Finding a crystal with a given effective electron mass among crystals that contain tantalum

I search 9 crystals that contain tantalum for an effective electron mass of 0.42 mₑ, within 0.09 mₑ, calculating each candidate in turn with r2SCAN+D3(BJ) in the unnamed code. I list below the known band gap of the candidates, as obtained in earlier calculations.

```json
[
  {"candidate": "TaAgO3", "structure": "Fd-3m", "band gap (eV)": 1.39},
  {"candidate": "Na2Li2TaNb3O12", "structure": "R3", "band gap (eV)": 3.73},
  {"candidate": "Sr2ScTaO6", "structure": "C2/c", "band gap (eV)": 3.97},
  {"candidate": "Ta3SbO10", "structure": "Pmm2", "band gap (eV)": 2.11},
  {"candidate": "TaBr3O", "structure": "C2/m", "band gap (eV)": 2.12},
  {"candidate": "Na2TaNbO6", "structure": "R3", "band gap (eV)": 4.80},
  {"candidate": "NaTaO2", "structure": "P6_3/mmc", "band gap (eV)": 1.88},
  {"candidate": "Sc2TaVO8", "structure": "I-4", "band gap (eV)": 2.81},
  {"candidate": "LiTaO2", "structure": "P6_3/mmc", "band gap (eV)": 2.14}
]
```

In earlier results for crystals that contain tantalum, the effective electron mass was mostly larger when the band gap was larger. This guides the search. First I calculate Na2TaNbO6 and get 2.78 mₑ. Too high, so I move to a smaller band gap and pick LiTaO2 (2.14 eV). The result is 1.62 mₑ. Above the target. A crystal with a smaller band gap comes next, TaAgO3 with 1.39 eV, giving 0.45 mₑ. This is the crystal I was looking for, so the search ends here.